Matching a set band gap within a group of crystals that contain lutetium

Calculations with HSE06@PBE in GPAW 26.7.0 search 12 crystals that contain lutetium for a band gap of 4.345 eV, within 0.200 eV. One candidate is calculated at a time. Before the calculations, all structures were relaxed with PBE.

For all candidates, the mean atomic mass is known in advance. The values are as follows.

| candidate | mean atomic mass (u) |
|---|---|
| LaLuO3 (Pnma) | 72.4 |
| LuTaO4 (P2/c) | 70.0 |
| LuNbSi2O8 (I-4m2) | 37.7 |
| Lu2TaNbSi4O16 (P-4m2) | 41.3 |
| RbLuSO (R3m) | 77.1 |
| LuAl3O6 (Cm) | 35.2 |
| LuTaSi2O8 (I-4m2) | 45.0 |
| RbLuTeSe (Pmm2) | 116.8 |
| LuGa3O6 (R3) | 48.0 |
| LaLu2BiO6 (Pm) | 79.4 |
| LuY3O6 (Cm) | 53.8 |
| LaLuSe3 (P2_1/m) | 110.2 |

For crystals that contain lutetium, earlier results link a higher mean atomic mass with a smaller band gap in most cases. The choice of the next candidate followed this rule. LuAl3O6 is calculated first. Its band gap comes out as 5.871 eV. The result is too high. The next crystal, LuTaO4, has a higher mean atomic mass of 70.0 u. It yields 6.298 eV. The value for LuTaO4 moved away from the target, against expectation. The mean atomic mass is therefore not the whole story. The search goes on. With the result too high, LaLuSe3 is chosen for its higher mean atomic mass of 110.2 u. It returns 2.278 eV. This is too low. A crystal with a lower mean atomic mass is next. This is LaLuO3, with a mean atomic mass of 72.4 u. It gives 7.269 eV. The result is above the target. So the next candidate has a higher mean atomic mass: LaLu2BiO6, at 79.4 u. It gives 4.240 eV. This is the crystal that was looked for. No further crystals were checked.